For MnIr (P4/mmm), I look for the biaxial strain in the (001) plane at which the strain normal to the plane comes to 1.1 %, within 0.2 %, using SCAN in VASP 6.6.1. The available runs cover -2.4, -1.2, +1.2 and +2.4 %, with nothing in between.

Starting at +2.4 %, I get a value of -2.2 %.

At this point the result is too low, and a crystal that is stretched in a plane usually gets thinner across it. That points to -1.2 %, and the run there gives 1.2 %.

This lies within the tolerance, so I stop the search.

By interpolation between the runs, the value would be exactly 1.1 % at about -1.09 %.